## Finding the biaxial strain in the (001) plane that gives ScTaAl2 (Pmn2_1) a chosen volume per atom

The question here is at which biaxial strain in the (001) plane the volume per atom of ScTaAl2 (Pmn2_1) reaches 17.97 Å³, within 0.04 Å³. We answer it with PBEsol calculations in GPAW. The list of possible settings is short: -2, -1, 0, +1 and +2 %. Nothing outside that list can be run.

At -1 %, our first calculation comes out at 18.16 Å³.

The result is too high. It helps to recall that stretching a crystal usually gives it more volume. Following that, we try -2 %, which gives 17.96 Å³.

That is within the tolerance, and the search stops after two runs.

An interpolation between the runs suggests that exactly 17.97 Å³ is reached at about -1.95 %.